Searching crystals that contain vanadium for a chosen longitudinal speed of sound

We ask which of 11 crystals that contain vanadium has a longitudinal speed of sound of 11.024 km/s, within 0.100 km/s. The longitudinal speed of sound is calculated with PET-OMAD-S in UPET, one candidate at a time.

As a starting point, the following table gives the volume per atom of each candidate, taken from earlier calculations.

| candidate | structure | volume per atom (Å³) |
|---|---|---|
| Lu2VAsO8 | I-4m2 | 12.967 |
| TaV | CsCl type | 15.312 |
| ZrNbV4 | Cm | 15.274 |
| Li2NbVO6 | R3 | 9.927 |
| HfVMoC2 | R3m | 11.777 |
| TiVWSi6 | P2 | 13.155 |
| NbVCO | R3m | 10.055 |
| Nb2VCN2 | I4mm | 10.124 |
| Ti2NbVPdSi3 | Pmmm | 14.123 |
| Ti2VB6 | R-3m | 8.123 |
| TiVW2O8 | Cmm2 | 10.531 |

For crystals that contain vanadium, earlier results indicate that the longitudinal speed of sound is mostly lower where the volume per atom is larger. This relation helps in choosing which candidate to try.

For TiVW2O8, the first candidate, the calculated longitudinal speed of sound is 7.209 km/s. Since the value is too low, we move to a crystal with a smaller volume per atom, namely Ti2VB6 at 8.123 Å³. Its result is 10.954 km/s. This crystal is therefore the one being looked for, and the search stops.